Which of the crystals that contain hafnium has the wanted effective hole mass

The question is which of 9 crystals that contain hafnium reaches an effective hole mass of 1.5 mₑ within 0.1 mₑ. Each candidate gets its own PBEsol calculation in VASP 6.6.1. The geometries come from an earlier relaxation with PBE. The band gap of each candidate is known from earlier calculations:

```
candidate         band gap (eV)
ZrHf3O8 (P2/m)            3.638
Sr2HfSnO6 (P4/m)          3.208
HfCd2O4 (Pbam)            1.276
HfSiGe2N4O2 (P1)          2.748
HfSi2SnO8 (Cmmm)          2.479
Zr2HfSiO8 (I-4)           4.057
Zr3HfS8 (I-42m)           0.886
ZrHfS4 (Pmmn)             0.705
HfGeSn2O8 (Imm2)          1.376
```

For crystals that contain hafnium, earlier results suggest that the effective hole mass is mostly larger when the band gap is larger. I pick the next candidate with this in mind.

For ZrHf3O8, the first candidate, I get 2.0 mₑ. That is too high, so I take a crystal with a smaller band gap: HfSiGe2N4O2, with 2.748 eV. It gives 4.3 mₑ. The result for HfSiGe2N4O2 moved away from the target, against the rule of thumb, so the band gap is not all that counts. I continue the search. To bring the value down I go to a smaller band gap: Zr3HfS8 at 0.886 eV gives 0.4 mₑ. The last two results define a straight line that reaches the target at a band gap of about 1.411 eV. Of the candidates not yet calculated, HfGeSn2O8 (1.376 eV) is closest, and its result is 1.6 mₑ. The result is close enough to 1.5 mₑ, which makes this the crystal I was after.